# Search among crystals of space group Cm for a given minimum direct gap

We search 8 crystals of space group Cm for a minimum direct gap of 1.297 eV, within 0.050 eV. One candidate is calculated at a time, with PBE+D3(BJ) in Quantum ESPRESSO.

For each candidate, the formation energy is known from earlier calculations. The table shows these values.

```
candidate,formation energy (eV/atom)
Cd3HgBr3Cl5,-1.017
GaIn2Se2S,-0.527
GaAsP2,-0.032
SiGeP2,-0.073
AlInSe3,-0.614
In4Te2SeS,-0.376
GeSnBi4Te8,-0.213
AlCuBr2Cl2,-1.040
```

The choice follows a trend seen in earlier results for crystals of space group Cm. When the formation energy is higher, the minimum direct gap is mostly smaller. Candidate 1 is AlCuBr2Cl2, with a result of 1.553 eV. This is too high. So a crystal with a higher formation energy is next: AlInSe3, with -0.614 eV/atom. It gives 1.266 eV. The search is complete. This is the crystal it was looking for.